I wanted to find which of 15 films that contain oxygen has a work function of 3.767 eV, within 0.100 eV, calculating the work function for one candidate at a time with PBEsol in VASP. For each candidate, the mean nearest-neighbour distance from earlier calculations is as follows.

```
candidate       crystal structure                     film  mean nearest-neighbour distance (Å)
PtO(101)                 P4_2/mmc                    8.0 Å                               2.0018
MoO2(100)                  rutile                    4.6 Å                               1.8935
RuGeO4(010)                  Cmmm                    6.3 Å                               1.8579
SrMg2CO(11-20)               P3m1                    7.5 Å                               2.1496
HfWO4(101)                 P4/mmm                    5.7 Å                               2.0824
CoO(001)                rock salt                    8.3 Å                               2.0265
WMoO4(010)                   Cmmm                    3.5 Å                               1.9543
LiFeO2(001)              I4_1/amd                    8.1 Å                               1.9798
RuO2(100)                  rutile                    8.9 Å                               1.9110
CrO2(001)                P4_2/mnm                    7.2 Å                               1.7759
Mg2ZnHgO4(110)                  –   8 Å, Hg at the surface                               2.0883
FeCoNiO3(001)                   –  13 Å, Ni at the surface                               2.0565
MgNb2O5(001)                 Cmcm                   14.7 Å                               1.9353
Rb3Ba2O10(100)                  –  10 Å, Ba at the surface                               1.8096
Ba2RuO4(001)               I4/mmm                    6.7 Å                               2.2146
```

For films that contain oxygen, earlier results show that a larger mean nearest-neighbour distance mostly goes with a smaller work function, and I choose the next candidate on that basis.

1. I began with LiFeO2(001), whose work function I calculated as 4.326 eV.
2. To bring the value down, I picked CoO(001), with a larger mean nearest-neighbour distance (2.0265 Å), and got 4.465 eV.
3. Contrary to the rule of thumb, CoO(001) lies further from the target. The mean nearest-neighbour distance is evidently not all that counts, and I went on with further candidates. Since the value exceeds the target, I took Mg2ZnHgO4(110), whose mean nearest-neighbour distance is larger at 2.0883 Å. The result was 3.509 eV.
4. The two latest results, joined by a straight line, point to a mean nearest-neighbour distance of roughly 2.0716 Å. I chose HfWO4(101), whose mean nearest-neighbour distance of 2.0824 Å is closest, and got 3.762 eV.

This is the crystal the search was meant to find, and no further candidates need checking.